### A wanted lattice parameter a for CoPd3Si3Ge (Pm) by adjusting the pressure

At which pressure does the lattice parameter a of CoPd3Si3Ge (Pm) reach 5.52 Å, within 0.01 Å? Runs with optB86b-vdW in VASP 6.6.1 answer this. Only the settings 0, 2, 4 and 8 GPa are available for calculation, and no values in between can be run.

Starting at 0 GPa, the result is 5.58 Å. It is known that pressure usually shortens the lattice parameters. Because the current value is too high, the next run used 2 GPa and obtained 5.56 Å. The step helped but fell short. Further on, at 4 GPa, the result is 5.55 Å. A linear estimate puts the target at roughly 10.0 GPa, so the next run is at 8 GPa, the closest setting. It gives 5.52 Å. Since the result is within the tolerance, the search ends.